Which of 14 crystals that contain vanadium has a mean nearest-neighbour distance of 2.3587 Å, within 0.0200 Å? We calculate the mean nearest-neighbour distance candidate by candidate with r2SCAN in VASP.

The following table gives the known mean atomic mass of each candidate:

| candidate | structure | mean atomic mass (u) |
|---|---|---|
| Hf2TaVO8 | Cmm2 | 60 |
| VIr | Cmmm | 122 |
| HfTiVN3 | P3m1 | 53 |
| TiVCN | R3m | 31 |
| V3Al2N | P4_132 | 37 |
| HfTiV4H8 | I-4 | 31 |
| V2FeMo | Heusler | 63 |
| Ta3V2C5 | C2/m | 70 |
| Ta2V3CN4 | P3m1 | 58 |
| Hf6VSiC4 | P-6m2 | 100 |
| VNi3 | I4/mmm | 57 |
| NbV2SnO8 | Immm | 37 |
| ScNb2VO8 | C222 | 34 |
| TiVWN3 | Imm2 | 54 |

Among crystals that contain vanadium, a higher mean atomic mass mostly goes with a larger mean nearest-neighbour distance, according to earlier results. We use this to pick the next candidate. We start with Hf2TaVO8. The calculation gives 2.0088 Å. Too low. Next comes Hf6VSiC4, with a higher mean atomic mass of 100 u. We obtain 2.3665 Å. That is within the tolerance, so the search has found its crystal.